The task is to find, among 16 crystals that contain hafnium, a crystal with a band gap of 9.42 eV give or take 0.30 eV. We work through the candidates one by one, using GLLB-SC in GPAW. The crystal structures had been relaxed beforehand with PBE.

The table below lists the mean atomic mass of each candidate, which is already known.

```
candidate	structure	mean atomic mass (u)
HfSi3O8	P3	33
ZrHfGe2O8	I-4	45
HfTiO4	P2/c	48
Hf3Si3N8	R-3m	52
HfTiSi2O8	P1	34
ZrHfO4	P-4m2	56
HfTi3O8	C2/m	38
Hf3PtS8	R-3m	82
HfSi4GeN8	I-4	34
HfGeO4	I4_1/a	53
HfO2	rutile	70
HfC	P6_3mc	95
Hf3Ge3N8	R3	62
ZrHf2TiO8	P-42m	52
Hf2PdPtSiGe	Pmm2	127
HfSe2	P4_2/nmc	112
```

Among crystals that contain hafnium, a higher mean atomic mass usually goes with a smaller band gap, according to earlier results. This helps us decide which candidate to try next.

1. Starting with HfC, we find a band gap of 1.85 eV.
2. We are too low, which points to a crystal with a lower mean atomic mass. With 33 u, HfSi3O8 fits, and it gives 9.43 eV.

So this crystal is the one we were searching for, and we can stop here.